Out of 9 crystals of space group Cmmm we seek one whose band gap is 1.69 eV to within 0.06 eV, computing the band gap for one candidate at a time with r2SCANh in VASP. Structural relaxation was not part of these runs. It had been done before, with PBEsol.

The following table lists the candidates with their mean atomic mass, which is known beforehand.

| candidate | mean atomic mass (u) |
|---|---|
| TiTeO4 | 40 |
| TiSi3O8 | 22 |
| Mg5ZnO6 | 24 |
| Mg5ZnS6 | 32 |
| GeSnO4 | 43 |
| ZrTiO4 | 34 |
| SiGeSn2O8 | 39 |
| Mg5ZnSe6 | 55 |
| ZrTeO4 | 47 |

For crystals of space group Cmmm, earlier results suggest that the mean atomic mass and the band gap mostly move in opposite directions. Candidates with a higher mean atomic mass are therefore expected to have a smaller band gap.

We start with SiGeSn2O8. Its band gap comes out as 3.09 eV. Because the last result exceeds the target, Mg5ZnSe6 is taken next for its higher mean atomic mass of 55 u. Its result is 1.72 eV. This value satisfies the tolerance, and the search among the crystals stops with this one.